The search concerns MoP (WC type): which biaxial strain in the (0001) plane gives a density of states near the Fermi level of 0.389 states/eV per atom, within 0.005 states/eV per atom? It is carried out with PBE in CP2K 2026.2. The available settings are limited to -1.2, 0, +1.2 and +2.4 %.

The first run is made at 0 %. Result: 0.400 states/eV per atom. This is too high. With one run, the direction is not yet known, so a second run is made at +2.4 %, giving 0.471 states/eV per atom.

The direction was wrong. A run on the other side, at -1.2 %, gives 0.376 states/eV per atom. -1.2 % and 0 % are neighbouring settings. The target of 0.389 states/eV per atom lies between their results, but neither is within the tolerance. The closest is 0 %, with 0.400 states/eV per atom. Linear interpolation between the two results puts the target at about -0.5 %.